# Finding a crystal with the wanted band gap among crystals that contain lanthanum

We have 11 crystals that contain lanthanum and want the one whose band gap is 1.479 eV, give or take 0.200 eV. Using PBE in VASP 6.6.1, we compute the band gap candidate by candidate.

From earlier calculations we already know the volume per atom of each candidate:

| candidate | volume per atom (Å³) |
|---|---|
| LaIr2 (cubic Laves) | 19.31 |
| Sr2LaTaP4 (C2/m) | 24.51 |
| LaBO3 (P2_1/m) | 13.11 |
| LaCrFeO4 (R3m) | 13.91 |
| La3AlGa2O9 (P-3m1) | 11.68 |
| LaYCr2O6 (R3) | 11.60 |
| LaYAlGaO6 (R3) | 11.37 |
| SrLaTaZnO6 (F-43m) | 13.16 |
| KLaPt2Sb2 (Pmm2) | 27.09 |
| LaTi2SbO6 (R3) | 12.95 |
| La2CdP2Te (P-6m2) | 34.79 |

Earlier results give a guide for crystals that contain lanthanum: when the volume per atom is larger, the band gap is mostly smaller.

Our first calculation, for LaYAlGaO6, gives 4.522 eV. The value is too high. Going to a larger volume per atom, the next candidate is Sr2LaTaP4 at 24.51 Å³, giving 0.000 eV. Going by a straight line through the last two points, a volume per atom of about 20.21 Å³ should hit the target. The nearest candidate left is LaIr2 (19.31 Å³), giving 0.000 eV. Since the result is below the target, we pick LaTi2SbO6, with a smaller volume per atom of 12.95 Å³. Result: 0.000 eV. That is too low, so next we take a crystal with a smaller volume per atom: LaYCr2O6, whose volume per atom is 11.60 Å³. It gives 1.486 eV. This crystal meets the target, and we stop after five runs.